Here we want to know what pressure brings the mean nearest-neighbour distance of MnGaPd2 (Heusler) to 2.6296 Å, within a tolerance of 0.0040 Å. Each step is a calculation with optB86b-vdW using VASP 6.6.1. Keep in mind that runs can only be done at the following settings: 0, 5, 10 and 20 GPa.

The first calculation, at 0 GPa, gives 2.6576 Å.
So far the value is too high. Since pressure usually brings the atoms closer together, the next setting should lie on the side this points to, so we try 10 GPa. It gives 2.6090 Å.
A straight line through the last two runs reaches the target at about 5.8 GPa. The nearest available setting is 5 GPa, which gives 2.6314 Å.
We are now within the tolerance, which ends the search after three runs.